Biaxial strain in the (110) plane as a control on the density of Cs2Sn2Br3Cl3 (P4mm)

Using PET-OMAD-S+D3(BJ) in UPET, the biaxial strain in the (110) plane is varied until the density of Cs2Sn2Br3Cl3 (P4mm) lies within 0.01 g/cm³ of 4.06 g/cm³. Runs are possible at -0.8, 0, +0.8 and +1.6 % only, so the answer has to be one of these settings.

Starting at +1.6 %, the calculation gives 4.03 g/cm³.
With the value too low, the choice of the next setting follows from the fact that stretching a crystal usually lowers its density. It is 0 %, with a result of 4.10 g/cm³.
Linear estimation from the last two runs gives about +0.91 %. At +0.8 %, the closest setting available, the result is 4.06 g/cm³.
This is within the tolerance, and the search ends after three runs.